Calculations with PBEsol in GPAW serve to locate the pressure at which TaNbAl4Ni2 (Cm) reaches a lattice parameter a of 8.776 Å, within 0.010 Å. The available settings were limited to 0, 2.5, 5, 7.5 and 10 GPa.

Starting at 0 GPa, the calculation gives 8.931 Å.

The value so far is too high. Since pressure usually shortens the lattice parameters, the next setting is 5 GPa, which gives 8.825 Å.

A straight line through the last two runs reaches the target at about 7.3 GPa. The nearest available setting is 7.5 GPa, which gives 8.776 Å.

With this value inside the tolerance, the search stops after three runs.